# Selection of a crystal from films with (11-20) faces by its ionisation energy

We search among 11 films with (11-20) faces for a crystal with an ionisation energy of 5.71 eV, within 0.08 eV. We calculate the ionisation energy for one candidate at a time with vdW-DF in SIESTA 5.4.2. We relax all crystal structures with PBEsol before these calculations.

Earlier calculations give the following values of band gap for the candidates.

```
candidate        crystal structure                    film  band gap (eV)
AlInO3(11-20)                  R3c                   7.7 Å           1.87
InGaZnO4(11-20)                R3m                   6.6 Å           1.75
NaInSe2(11-20)                R-3m                   4.0 Å           2.36
AlGaO3(11-20)                  R3c                   9.8 Å           2.33
MgAlGaO4(11-20)                R3m                   7.9 Å           2.58
AlGaSbP(11-20)                   –  8 Å, Sb at the surface           0.26
AlGaPN(11-20)                    –   8 Å, N at the surface           0.22
B2PN(11-20)                    R3m                   7.2 Å           0.40
GaAlP2(11-20)                    –   8 Å, P at the surface           1.45
ZnGeO3(11-20)                  R-3                   5.0 Å           2.23
GaAlN2(11-20)                 P3m1                   6.3 Å           2.37
```

In earlier results for films with (11-20) faces, crystals with a larger band gap mostly show a higher ionisation energy. The search relies on this trend. AlGaO3(11-20) comes first, with a calculated ionisation energy of 7.19 eV. The value exceeds the target. We therefore choose B2PN(11-20), whose band gap is smaller at 0.40 eV, and obtain 5.18 eV. Since the result is too low, the next candidate has a larger band gap. GaAlP2(11-20) (1.45 eV) gives 5.63 eV. The crystal thus meets the target of 5.71 eV, and no further candidate is needed.